**Search over share of Se replaced by S for a chosen density of Sc2GeSe4 (I-4m2)**

Target: a density of 3.69 g/cm³ for Sc2GeSe4 (I-4m2), within 0.07 g/cm³. Setting varied: share of Se replaced by S. Each run is calculated with PBE in VASP 6.6.1. Only the settings 0, 25, 50, 75 and 100 % are supported for runs.

The first run, at 100 %, gives 3.31 g/cm³.

Only settings on one side of the first run remain, since that run sat at the end of the range and fell below the target. Running 75 % gives 3.68 g/cm³.

With 3.68 g/cm³ at 75 %, the target of 3.69 g/cm³ is met after two runs.